# Formation energy across crystals of space group I4mm: locating a target value

Among 9 crystals of space group I4mm, we seek one whose formation energy is -0.82 eV/atom within 0.10 eV/atom, calculating candidates one by one with r2SCAN in VASP. The following table collects the mean nearest-neighbour distance of each candidate from earlier calculations.

```
candidate	mean nearest-neighbour distance (Å)
Zr4Ti4CuAg3	2.8257
TiTaCu2Ag	2.6917
Ba3HfTiO7	2.2030
ZrHf2CN2	2.2673
BaNb2Al2Pb3O12	2.0941
ZrTi3Ge2	2.6991
LaScZnO4	1.9797
HfWO5	1.8673
ZrHfPb2O6	2.1340
```

For crystals of space group I4mm, earlier results link a larger mean nearest-neighbour distance with a higher formation energy in most cases, which indicates where to look next.

1. First, BaNb2Al2Pb3O12 is calculated, giving a formation energy of -2.61 eV/atom.
2. The value is too low, which points to a larger mean nearest-neighbour distance. The next candidate, TiTaCu2Ag at 2.6917 Å, gives 0.12 eV/atom.
3. This is too high, so a crystal with a smaller mean nearest-neighbour distance is next: ZrHf2CN2, with 2.2673 Å. It gives -1.76 eV/atom.

At this point the search is closed without a result. Its guiding rule and the values obtained so far require mean nearest-neighbour distance between 2.2673 Å and 2.6917 Å. The untried candidates all lie outside this window. The nearest computed value was TiTaCu2Ag's, at 0.12 eV/atom.